Tuning the mean nearest-neighbour distance of WMo3S8 (Imm2) by shear strain between [100] and [001]

This entry tracks a search for the shear strain between [100] and [001] that brings the mean nearest-neighbour distance of WMo3S8 (Imm2) to 2.380 Å, within 0.001 Å, using PET-OMat-S+D3(BJ) calculations in UPET. Bear in mind that we can only look at 0, +1.8, +3.6 and +5.4 %, since those are the settings for which runs can be done here.

At +1.8 %, the starting point, the result is 2.393 Å. The result lies above the target. To learn which way to move, a second run was made at +5.4 %, and it gives 2.380 Å. That meets the target within the tolerance, which ends the search after two runs.